This entry records a search for the share of Se replaced by S at which Cd5PbTeSe5 (Cm) attains a volume per atom of 29.6 Å³ to within 0.2 Å³, using PBEsol in VASP 6.6.1. Calculations for this entry are available only at 0, 40, 60, 80 and 100 %.

A first calculation at 60 % returns 28.8 Å³. That falls short of the target, but one run alone does not reveal the direction to take. A second run at 0 % yields 30.1 Å³. A straight line through the last two runs reaches the target at about 23 %. The nearest available setting is 40 %, which gives 29.5 Å³. This meets the target of 29.6 Å³ within the tolerance, and the search is complete.

The table that follows lists each of these runs in turn, in the order they were made.

| share replaced (%) | volume per atom (Å³) |
|---|---|
| 60 | 28.8 |
| 0 | 30.1 |
| 40 | 29.5 |